This search fixes the pressure for which CoRuMo4 (R-3m) reaches a volume per atom of 15.49 Å³, give or take 0.02 Å³. Calculations: PBEsol, VASP 6.6.1. The setup allows runs at 0, 1.5, 3 and 6 GPa and at no other settings.

We begin with 0 GPa, which yields 15.91 Å³. We know that pressure lowers the volume per atom. With the value too high, the next setting is 1.5 GPa, and it returns 15.79 Å³. The linear estimate from the last two runs points to 5.2 GPa. We run at 6 GPa, the closest setting we have, and get 15.48 Å³. That lies close enough to 15.49 Å³, and the search ends after three runs.